Target: a lattice parameter a of 6.1217 Å for ZnTe (zinc blende), within 0.0400 Å. Variable: share of Te replaced by S. Method: PBEsol in SIESTA 5.4.2. Runs can be made only at 0, 25, 50, 75 and 100 %. Settings in between cannot be run.

The search begins at 100 %, with a result of 5.3898 Å.
The first run used a setting at one end of the range. Its result was too low. Only settings on one side remain. The next run uses 75 % and gives 5.5827 Å.
Draw a straight line through the last two results. It meets the target at roughly 5 %. Next run: 0 %, giving 6.1308 Å.
The result is close enough to the target 6.1217 Å. No further run is needed.